## Which pressure gives ZnTe (zinc blende) the wanted band gap

The task for ZnTe (zinc blende) is to find the pressure that brings its band gap to 1.40 eV, within 0.02 eV, using PBEsol calculations in Quantum ESPRESSO 7.5. We can run at 0, 1.5, 3 and 4.5 GPa, with nothing in between.

First run at 0 GPa: 1.27 eV.

With the starting run at the edge of the range and its value too low, all remaining candidates lie on one side. Result for 1.5 GPa: 1.39 eV.

This meets the tolerance. Search finished.